## Adjusting the longitudinal speed of sound of ZnHg2Te3 (Imm2) by varying the share of Te replaced by S

At which share of Te replaced by S does the longitudinal speed of sound of ZnHg2Te3 (Imm2) reach 3.64 km/s, within 0.04 km/s? This is answered by calculations with PBE in VASP. Within this protocol, a run can be made at each of 0, 33.3, 66.7 and 100 %, and at no setting outside this list.

Run 1 is made at 0 %. It gives 2.89 km/s. The starting setting was the most extreme one available, and the value it produced was too low. It follows that the answer must lie among the settings on one side only. The next step therefore takes 33.3 %, with the result 3.06 km/s. The last step went the right way but not far enough, so the next run is at 66.7 %, further on. It gives 3.30 km/s. The direction was right and the step too short, so 100 % is tried next and yields 3.61 km/s. With this the target of 3.64 km/s is met within the tolerance, and the search is complete.